This run series determines the share of Cl replaced by Br at which the lattice parameter c of MgZnCl4 (C2/m) reaches 6.47 Å, within 0.02 Å. Each run is an LDA calculation in SIESTA. Calculations are restricted to the settings 0, 37.5, 75 and 100 %.

The starting setting is 0 %. The calculated value there is 6.12 Å.
The first run used the setting at one end of the range, and its value is too low. Only settings on one side of it remain. The next run uses 75 %. It gives 6.37 Å.
The direction was right, but the step was too small. A run at 100 %, further along, follows. The result is 6.47 Å.
The result is close enough to the target. The search finishes after three runs.